There are 11 crystals that contain phosphorus to choose from. We want one whose band gap is 1.15 eV, within 0.06 eV, and we calculate one candidate at a time with HSE06 in VASP 6.6.1. The crystal structures were relaxed beforehand with r2SCAN, a different method from the one used for these values. The mean atomic mass is already known for every candidate. It is listed below.

```
candidate     structure  mean atomic mass (u)
AlGa6As5P2          R3m                  63.0
Zn2Sn2SbAs2P         C2                  83.8
Al2InAsP2          P3m1                  50.9
GaIn3P4            P3m1                  67.3
AlGa2InP4         P-42m                  50.6
Al3Ga2Sb4P          R3m                  73.8
AlIn3SbAs2P        Amm2                  84.3
In3As2P            C222                  87.5
Ag6AsPSe8            Pm                  86.6
Si3P4             P-43m                  29.7
BeSnP2            I-42d                  47.4
```

In earlier results for crystals that contain phosphorus, crystals with a higher mean atomic mass mostly show a smaller band gap. The choice of candidate follows this trend.

Our first calculation is for AlGa2InP4. The band gap is 2.24 eV. Too high. To bring the value down, we move to a higher mean atomic mass. The next candidate is Ag6AsPSe8 with 86.6 u, and it gives 1.12 eV. This crystal meets the target of 1.15 eV. The search took two runs.